**Target minimum direct gap for SnO (P4/nmm) and the number of layers that yields it**

Search for SnO (P4/nmm): at what number of layers is the minimum direct gap equal to 2.6 eV, within 0.1 eV? Each run is an r2SCAN+D3(BJ) calculation in VASP. Runs are available only at 1, 2, 3 and 4 layers.

Starting at 4 layers gives 2.1 eV. The first run used the setting at the end of the range, and its value was too low. Only settings on one side remain. The next run uses 3 layers and gives 2.2 eV. Right direction, but not far enough. So the next run is at 2 layers. Result: 2.6 eV. That is close enough to 2.6 eV. Search done after three runs.

The table below gives every run described above, in order.

```
layers  minimum direct gap (eV)
4                           2.1
3                           2.2
2                           2.6
```